A search among crystals of space group C222_1 for a chosen band gap

To find a crystal among 11 crystals of space group C222_1 with a band gap of 1.16 eV, within 0.10 eV, the candidates were calculated one by one with PBEsol, using VASP.

For each candidate, the mean nearest-neighbour distance from earlier calculations is collected in the table below.

```
candidate,mean nearest-neighbour distance (Å)
Na2CdSiO4,1.8702
La3TaO7,2.1525
SrMnO3,1.9940
RbLaSi4,2.6562
SnSe2,2.5518
In3As2P,2.5818
GeSe2,2.3783
Al3SbAs2,2.4987
Al2GaP3,2.3625
SiO2,1.6151
SiSe2,2.2919
```

For crystals of space group C222_1, a larger mean nearest-neighbour distance had mostly coincided with a smaller band gap in earlier results, so candidates were selected with this in mind. The first candidate was SnSe2, whose band gap came out as 0.72 eV. To bring the value up, the search moved to a smaller mean nearest-neighbour distance: Al3SbAs2, with 2.4987 Å, gave 1.20 eV. It was thus the crystal the search had aimed at, and no further candidates were examined.